The aim was to find the strain along [001] under uniaxial stress for which the minimum direct gap of VCu3S4 (P-43m) equals 1.39 eV within 0.01 eV. All runs used LDA in GPAW 26.7.0. Calculations are available only at the following settings: 0, +1.2, +2.4 and +3.6 %.

We began at 0 %, which yields 1.43 eV. Since the initial calculation was performed at the extreme setting and already exceeded the target, the search could continue in one direction only. The setting +2.4 % was examined next and yielded 1.33 eV.

From a linear estimate based on the last two runs, the target should be reached near +1.0 %. The run at +1.2 %, the nearest available setting, gives 1.39 eV. The tolerance is thus satisfied, and the search terminates after three runs.